### Finding the biaxial strain in the (001) plane that sets the volume per atom of Ta2NbSi6 (C222)

For Ta2NbSi6 (C222) we seek the biaxial strain in the (001) plane that brings its volume per atom to 14.70 Å³, allowing a tolerance of 0.02 Å³. The calculations are run with PBE in GPAW. The calculations can be carried out only at the following settings: -1.5, -1, -0.5 and 0 %.

We begin at -1 % and obtain 14.47 Å³. As the current value is too low and stretching a crystal usually gives it more volume, the search moves to -0.5 %. This gives 14.59 Å³. A linear estimate from the last two runs puts the target at roughly -0.04 %. The nearest setting we can use is 0 %, and there the result is 14.71 Å³. This meets the target of 14.70 Å³ within the tolerance, and the search ends after three runs.

Collecting the runs together in the order in which they were made gives the following table.

```
strain (%)  volume per atom (Å³)
-1                         14.47
-0.5                       14.59
0                          14.71
```